### Screening of crystals of two elements by minimum direct gap

This section looks for a minimum direct gap of 1.3 eV, to within 0.2 eV, among 12 crystals of two elements. The minimum direct gap of each candidate is computed separately with PBE+D3(BJ) in SIESTA. The crystal structures were relaxed beforehand with PBE.

The following table lists the mean atomic mass of each candidate, which is already available.

```
candidate	structure	mean atomic mass (u)
Ga2S3	Cc	47.1
GeO2	rutile	34.9
Li3Bi	P6_3/mmc	57.4
B2Te5	I4/m	94.2
Si3N4	P31c	20.0
SiO2	P4_12_12	20.0
Ga2O3	R-3c	37.5
SiC	R3m	20.0
Rb2S3	Cmc2_1	53.4
Ga2O3	C2/m	37.5
Al4C3	R-3m	20.6
SiO2	P3_221	20.0
```

Earlier results for crystals of two elements show that those with a higher mean atomic mass mostly have a smaller minimum direct gap. This trend guides the choice of candidates. A first calculation for SiO2 (P3_221) gives 6.0 eV. Being above the target, this calls for a higher mean atomic mass. B2Te5, at 94.2 u, gives 1.2 eV. This result lies within the tolerance, so this crystal is the one looked for.